# Screening crystals that contain sulfur for a target effective hole mass

Among 9 crystals that contain sulfur, the one with an effective hole mass of 1.282 mₑ, within 0.040 mₑ, was sought by calculating one candidate after another with optB88-vdW in CP2K. The crystal structures used here had been relaxed beforehand with PBEsol. The table below lists the band gap of each candidate, as known from earlier calculations.

```json
[
  {"candidate": "BiSbS3", "structure": "C2", "band gap (eV)": 0.778},
  {"candidate": "Li4TiS4", "structure": "I-42m", "band gap (eV)": 2.401},
  {"candidate": "Li6HS2Br", "structure": "C2", "band gap (eV)": 3.431},
  {"candidate": "Mg2Zn3Se2S3", "structure": "R3m", "band gap (eV)": 1.851},
  {"candidate": "MgCd3Se3S", "structure": "R3m", "band gap (eV)": 0.869},
  {"candidate": "Cd10Se9S", "structure": "Cm", "band gap (eV)": 0.551},
  {"candidate": "Zn5SeS4", "structure": "R3m", "band gap (eV)": 1.584},
  {"candidate": "ZrSnS4", "structure": "Imma", "band gap (eV)": 0.319},
  {"candidate": "Na8Se3S", "structure": "Pm-3m", "band gap (eV)": 2.158}
]
```

For crystals that contain sulfur, previous results indicate that the effective hole mass is mostly larger when the band gap is larger, and the search made use of this.

The first candidate is MgCd3Se3S, whose effective hole mass comes out as 0.274 mₑ.

Being too low, the result leads to Li4TiS4, a candidate with a larger band gap of 2.401 eV. Its calculation gives 1.796 mₑ.

Drawing a straight line through the last two points gives a band gap of roughly 1.884 eV for the target, and the nearest remaining candidate, Mg2Zn3Se2S3 (1.851 eV), yields 0.410 mₑ.

A linear estimate based on the last two results suggests a band gap of about 2.197 eV. The nearest remaining candidate is Na8Se3S, at 2.158 eV, with a result of 0.808 mₑ.

No untried candidate lies in the range where the search now points. The results so far, read together with the guiding rule, indicate a band gap between 2.158 eV and 2.401 eV for the wanted crystal, and every candidate not yet computed lies outside it. The search therefore concludes here, with Na8Se3S at 0.808 mₑ as the closest result.